# Target density for HfTiPb2O6 (P4mm): search over biaxial strain in the (110) plane

This search targets a density of 8.944 g/cm³, within 0.020 g/cm³, for HfTiPb2O6 (P4mm), varying the biaxial strain in the (110) plane. All runs use MACE-MPA-0 in MACE. Calculations are available only at the following settings: -1.6, -0.8, 0, +0.8 and +1.6 %.

At 0 %, the first run yields 8.761 g/cm³. It is known that stretching a crystal usually lowers its density. As the value was too low, the search moved to −0.8 %, and the result was 8.849 g/cm³. A linear estimate based on the last two runs points to about −1.66 %, and the nearest available setting, −1.6 %, yields 8.939 g/cm³. This is within the tolerance, and the search was stopped after three runs.